Goal: find which of 9 crystals of space group Pmm2 that contain nitrogen has a lattice parameter a of 3.4465 Å, within 0.0300 Å. We calculate the lattice parameter a one candidate at a time with MACE-MPA-0+D3(BJ) in MACE 0.3.16. Known mean atomic mass values for the candidates:

\begin{tabular}{lr}
\hline
candidate & mean atomic mass (u) \\
\hline
InB3PN3 & 27.5 \\
GaB3PN3 & 21.9 \\
Sc2AlInN4 & 36.0 \\
Al2GaInN4 & 36.8 \\
ScNbBr2N2 & 54.3 \\
Zr2BrN2Cl & 54.3 \\
AlB3PN3 & 16.6 \\
GaB3AsN3 & 27.4 \\
ZrTiI2N2 & 70.2 \\
\hline
\end{tabular}

Earlier results for crystals of space group Pmm2 that contain nitrogen show that those with a higher mean atomic mass mostly have a larger lattice parameter a, which helps pick the next candidate. We started with ZrTiI2N2. Its lattice parameter a comes out at 3.5778 Å. The last result is above the target, so the search moves to a lower mean atomic mass. ScNbBr2N2, with 54.3 u, gives 3.4623 Å. That settles it: this is the crystal we were looking for.